Sought: the biaxial strain in the (110) plane at which the density of TiSiC2 (P-4m2) reaches 3.63 g/cm³, within 0.01 g/cm³. This is answered by calculations with PET-MAD-S 1.6 in UPET. Only the settings -2.4, -1.6, -0.8 and 0 % can be used for runs.

At 0 %, the first result is 3.55 g/cm³. So far the result is too low. It is known that stretching a crystal usually lowers its density. The next setting was therefore -1.6 %, which gave 3.60 g/cm³. The last two runs, joined by a straight line, point to about -2.56 %. At -2.4 %, the nearest available, 3.63 g/cm³ is obtained. This is close enough to the target. The search was completed in three runs.